The aim was to find the biaxial strain in the (11-20) plane at which the minimum direct gap of ZnS (P6_3mc) reached 2.100 eV, within 0.010 eV. This was done with PBEsol calculations in VASP 6.6.1. The calculations were restricted to the settings -0.5, 0, +0.5 and +1 %, and no other values were accessible.

The search began at 0 %, which gave 2.122 eV.

The value lay above the target, but one run did not indicate the direction of change. A second run at +0.5 % gave 2.064 eV.

No setting met the tolerance. The neighbouring settings 0 % and +0.5 % bracketed the target of 2.100 eV, and the nearer result came from 0 %, at 2.122 eV. Linear interpolation between them placed the target at about +0.19 %.